Search among sheets that contain sulfur for a specified electron affinity

This section describes a search among 13 sheets that contain sulfur for an electron affinity of 6.06 eV (tolerance 0.07 eV). Candidates were calculated sequentially with rev-vdW-DF2 in Quantum ESPRESSO 7.5. The table below gives the band gap of each candidate, taken from earlier calculations.

| candidate | form | band gap (eV) |
|---|---|---|
| WMoS4 | single layer | 1.77 |
| CdSnP2S6 | single layer | 1.93 |
| ZrSnS4 | single layer | 0.23 |
| Hf2SnS6 | 2 layers | 0.90 |
| ZrSeS | 2 layers | 0.60 |
| Hf2TiS6 | 2 layers | 0.64 |
| Zr2Hf3S10 | 2 layers | 1.08 |
| PtS2 | 4 layers | 0.53 |
| WS3 | 3 layers | 0.98 |
| ZrS2 | 5 layers | 0.87 |
| Sn3Se2S4 | 2 layers | 0.76 |
| ZrHf2Se5S | 2 layers | 0.52 |
| GaSBr | 2 layers | 1.34 |

Among sheets that contain sulfur, a larger band gap has in earlier results mostly gone with a smaller electron affinity. The selection of candidates was guided accordingly.

The first calculation, for PtS2, yields an electron affinity of 5.16 eV. As the result falls short of the target, we turned to ZrSnS4, whose band gap is smaller (0.23 eV). The calculated value is 6.49 eV. A linear estimate from the two most recent results places the target near a band gap of 0.33 eV. The nearest remaining candidate is ZrHf2Se5S, with 0.52 eV, which yields 5.27 eV. Although the rule guiding the search, combined with the results of three runs, indicates that the desired crystal should have a band gap of between 0.23 eV and 0.52 eV, none of the candidates still to be tried lies in that range, and the search therefore ends here. The value closest to the target of 6.06 eV was 6.49 eV, for ZrSnS4.